Using the unnamed code with r2SCAN, I went through 8 crystals that contain antimony one at a time to find one with a volume per atom of 17.137 Å³, within 0.600 Å³.

The candidates, with their mean atomic mass, which is known already:

| candidate | mean atomic mass (u) |
|---|---|
| LaAg2SbSe2O2 (P4mm) | 83 |
| BaSrCd4Sb4 (P2/m) | 116 |
| NiSb2 (Pnnm) | 101 |
| Y2Bi3SbBr2O8 (I4mm) | 76 |
| Ba2LaSbO6 (R-3) | 63 |
| Al4SbAs2P (Cmmm) | 51 |
| Na4HgSb2 (R-3m) | 77 |
| TaSbS2 (P-6m2) | 92 |

For crystals that contain antimony, previous results show the volume per atom is mostly larger where the mean atomic mass is higher. We use this to pick the next candidate.

1. I started with TaSbS2, which gives a volume per atom of 20.875 Å³.
2. The result is above the target, so the next candidate should have a lower mean atomic mass. LaAg2SbSe2O2 has 83 u and comes out at 19.153 Å³.
3. The last two results, joined by a straight line, point to a mean atomic mass of about 72 u. Among the candidates left, Y2Bi3SbBr2O8 is nearest, with 76 u, and gives 17.143 Å³.

That matches the target of 17.137 Å³, and the search is done after three runs.